## Screening of crystals that contain chlorine for a target mean nearest-neighbour distance

The objective was a mean nearest-neighbour distance of 2.39 Å, within 0.02 Å, from one of 16 crystals that contain chlorine. Candidates were calculated one after another in GPAW with PBE+D3(BJ).

Known values of the mean atomic mass for the candidates are tabulated below.

| candidate | structure | mean atomic mass (u) |
|---|---|---|
| Ba2InAuCl8 | P4mm | 72.50 |
| YTaBr3Cl5 | P1 | 68.68 |
| ScCuCl4 | P2/m | 41.72 |
| CuBiCl4 | C2/m | 69.05 |
| ScCuCl2F2 | P4mm | 36.23 |
| Nb2Br5Cl3 | Cm | 69.17 |
| AlCuCl2F2 | P4mm | 33.24 |
| YTaCl8 | P2 | 55.35 |
| ZrHfBr3Cl3 | P-62m | 76.97 |
| SnPbCl6 | P312 | 67.33 |
| NbBiCl8 | P2 | 58.55 |
| TaSbCl | P3m1 | 112.72 |
| VInP2Cl2 | P-6m2 | 49.77 |
| GaCuBr2Cl2 | Cm | 60.66 |
| TiRhCl6 | C2 | 45.43 |
| ZrBr2Cl2 | P2 | 64.39 |

The candidates were ordered using a trend found in earlier results for crystals that contain chlorine: those with a higher mean atomic mass mostly had a larger mean nearest-neighbour distance.

The search started with Nb2Br5Cl3, which gave 2.48 Å. To bring the value down, a lower mean atomic mass was needed. NbBiCl8, at 58.55 u, was calculated and returned 2.40 Å. The requirement was met, and no further crystals were examined.